## Finding the biaxial strain in the (001) plane at which Ge3SnO8 (C2/m) reaches a chosen minimum direct gap

Calculations with PBE in VASP are used to find out which biaxial strain in the (001) plane brings the minimum direct gap of Ge3SnO8 (C2/m) to 1.071 eV, to within 0.020 eV. Only a fixed set of settings is available for the runs, namely -1, -0.5, 0, +0.5 and +1 %.

A first run is made at +0.5 %, and it gives 0.802 eV. The result lies below the target, but with only one run it is not clear which way to move. A second run at -0.5 % gives 0.963 eV.

Following a straight line through the last two points, the target should be reached at about -1.17 %. At -1 %, the closest setting available, the result is 1.058 eV. This result is close enough to the target of 1.071 eV, and the search stops after three runs.